## In4SbAs2P (R3m): finding the biaxial strain in the (0001) plane that gives a target volume per atom

This study searches for the biaxial strain in the (0001) plane that brings the volume per atom of In4SbAs2P (R3m) to 28.699 Å³, to within 0.030 Å³, using GFN1-xTB calculations in tblite. Only the settings -2.25, -1.5, -0.75 and 0 % were available for the runs.

At 0 %, the first calculation gives a value of 29.152 Å³.

At this point the result is too high. It is known that stretching a crystal usually gives it more volume. This points the search toward -1.5 %, where the value is 28.695 Å³.

Since this falls within the tolerance, the search is finished.